Question: at which biaxial strain in the (001) plane does the density of CdNi3N (Pm-3m) reach 8.873 g/cm³, within 0.020 g/cm³? Calculations with AM05 in VASP 6.6.1 are used to answer it. Only the following settings can be checked: 0, +1, +2 and +3 %.

At 0 %, the starting point, the result is 9.175 g/cm³. So far the value is too high, and stretching a crystal usually lowers its density. On that basis +2 % is next. Outcome: 8.967 g/cm³. On a linear estimate the target lies at about +2.9 %. Running at the nearest available setting, +3 %, yields 8.863 g/cm³. The result meets the target (8.873 g/cm³) within tolerance. Search complete.